We determine, through calculations with PBEsol in the unnamed code, the biaxial strain in the (001) plane at which the density of InAg (C2/m) equals 9.295 g/cm³ within 0.020 g/cm³. Runs were possible at -1.5, 0, +1.5 and +3 % and at no other settings, which limits the question to these points.

Starting at 0 %, the calculation returns 9.140 g/cm³. The value so far was too low. Because stretching a crystal usually lowers its density, the next run used -1.5 %, which gave 9.299 g/cm³.

This meets the target of 9.295 g/cm³ within the tolerance, and the search stops. Between the calculated points, a value of exactly 9.295 g/cm³ would correspond to about -1.46 %.